### Effect of pressure on the effective electron mass of Ga4As3P (P3m1)

The pressure is varied until the calculated effective electron mass of Ga4As3P (P3m1) comes within 0.01 mₑ of 0.10 mₑ. All runs use PBE in VASP 6.6.1. The admissible settings for a run are limited to 0, 1.5, 3, 4.5 and 6 GPa.

The search begins at 0 GPa, where the result is 0.04 mₑ. The value from the first run was too low, and that run already used an extreme setting. So the search can only go one way. 1.5 GPa comes next and gives 0.05 mₑ. Since the last step moved toward the target without reaching it, the setting is taken further, to 3 GPa, giving 0.09 mₑ. As this is within the tolerance of the target value, no further runs were made. The search required three runs.